## Solving for the biaxial strain in the (11-20) plane at which GaN (wurtzite) reaches a target minimum direct gap

Task: find the biaxial strain in the (11-20) plane that brings the minimum direct gap of GaN (wurtzite) to 1.69 eV. The result may deviate by 0.03 eV. We compute with LDA in Quantum ESPRESSO 7.5. Only the following settings can be computed: 0, +1.2, +2.4 and +3.6 %.

We start at 0 %. The result is 2.12 eV. An extreme setting was tried first. The value there is too high. Only one direction is left open. Setting +1.2 % is run next. It yields 1.91 eV. Draw a straight line through the last two points. It meets the target near +2.5 %. At +2.4 %, the closest setting, we get 1.69 eV. This is close enough. The search is complete after three runs.

The runs are summarized in the following table. They appear in the order in which they were carried out.

| strain (%) | minimum direct gap (eV) |
|---|---|
| 0 | 2.12 |
| 1.2 | 1.91 |
| 2.4 | 1.69 |